One at a time, 12 crystals of space group P4/nmm are calculated with MACE-MPA-0 in MACE 0.3.16 until one reaches a Young's modulus of 107 GPa, within 6 GPa. From earlier calculations, the candidates have the following mean nearest-neighbour distances:

| candidate | mean nearest-neighbour distance (Å) |
|---|---|
| CoNiGe4 | 2.46 |
| ZrPtGe2 | 2.73 |
| VAu | 2.63 |
| NaZnP | 2.67 |
| LaAgBiSb | 3.10 |
| CaHf2Pb2 | 3.07 |
| NaCdSi | 2.89 |
| CoNiSn4 | 2.69 |
| VNiPt | 2.42 |
| CoPd2IrGe2 | 2.42 |
| ZrHfN2 | 2.24 |
| KSrZrNbO6 | 2.20 |

Earlier results for crystals of space group P4/nmm show that a larger mean nearest-neighbour distance mostly goes with a lower Young's modulus. This guides the choice.

First calculated is NaZnP: 60 GPa.

Below the target. Next is CoNiGe4, whose mean nearest-neighbour distance is smaller at 2.46 Å, giving 108 GPa.

This crystal fits the target, and no further candidates are needed.